We searched 11 crystals that contain bismuth for one with an effective hole mass of 0.277 mₑ, to within 0.020 mₑ. Candidates were calculated one after the other with rev-vdW-DF2 in VASP. Below, the candidates are listed together with their band gap from earlier calculations.

```
candidate   structure  band gap (eV)
ScSnBiTe4         R3m          0.493
Sc2BiSbTe6         Pm          0.482
BiTeCl         P6_3mc          1.141
BiSbSe2S           Cm          0.355
AgBiPCl           R3m          0.535
BiSbTeSeS          Cm          0.389
Bi4Te3O3          R3m          0.328
SnBi2Te4         R-3m          0.355
Pb2Bi2Se5       P-3m1          0.347
GeSnBi4Te8       C2/m          0.398
GeBiSbTe4        P2/m          0.370
```

Earlier results for crystals that contain bismuth show that those with a larger band gap mostly have a larger effective hole mass. We use this to guide the choice of candidates. The first candidate is BiTeCl, whose effective hole mass comes out as 0.703 mₑ. The value lies above the target. A crystal with a smaller band gap is therefore next: ScSnBiTe4, whose band gap is 0.493 eV. It gives 0.279 mₑ. The search is complete: this is the crystal being looked for.